Pressure as a control parameter for the minimum optical phonon frequency of Sb (R-3m)

We want to find the pressure at which Sb (R-3m) has a minimum optical phonon frequency of 82.0 cm⁻¹, to within 2.0 cm⁻¹. The calculations are done with PBE in VASP. Keep in mind that calculations are possible at 0, 2, 4, 6 and 8 GPa and at no other settings.

The first run, at 0 GPa, gives 104.1 cm⁻¹. Because the opening run was made at an extreme setting and already gave a value that is too high, the search can only move in one direction. We continue with 4 GPa, which yields 80.8 cm⁻¹. That is close enough to the target, and no further run is needed.